# Finding the right pressure for a target density of Zr3HfO8 (P4/mmm)

The question here: at what pressure does the density of Zr3HfO8 (P4/mmm) reach 7.48 g/cm³, within 0.01 g/cm³? We answer it with r2SCAN calculations in VASP. In this set of calculations, runs are possible at 0, 1.5, 3, 4.5 and 6 GPa and nowhere in between.

Our first calculation is at 0 GPa, and it gives 7.36 g/cm³. We are too low at the moment. Recall that pressure raises the density. Following that, we try 1.5 GPa next, which gives 7.40 g/cm³. The last two runs, joined by a straight line, point to roughly 4.5 GPa. We take 4.5 GPa, the nearest option, which gives 7.48 g/cm³. This is within the tolerance, and no further runs are needed.